Solution: choosing one of the crystals of space group P-3m1 by its minimum direct gap

Question: which of these 9 crystals of space group P-3m1 reaches a minimum direct gap of 1.438 eV, within 0.050 eV? I answer it by calculating candidates one by one with G0W0@PBE in VASP. The structures used here had already been relaxed with rev-vdW-DF2. Below is the mean atomic mass of every candidate, known before the search.

```
candidate   mean atomic mass (u)
Sc2Ge2Se5                  70.00
Ge2Sb2Te5                 114.09
Ga2Cd2O5                   49.36
PtSn2Se2S4                 79.85
Sc2Ge2O5                   35.02
Ge2As2Te5                 103.68
Sc2Ge2S5                   43.94
GeBi4Te7                  150.15
Ga2Ge2O5                   40.52
```

In earlier results for crystals of space group P-3m1, the minimum direct gap is mostly smaller when the mean atomic mass is higher. This tells me which candidate to try.

First I calculate Ge2As2Te5: 0.471 eV.

To bring the value up I need a lower mean atomic mass, so I calculate Sc2Ge2O5 (35.02 u) and find 1.488 eV.

This is the crystal I was looking for, found after two runs.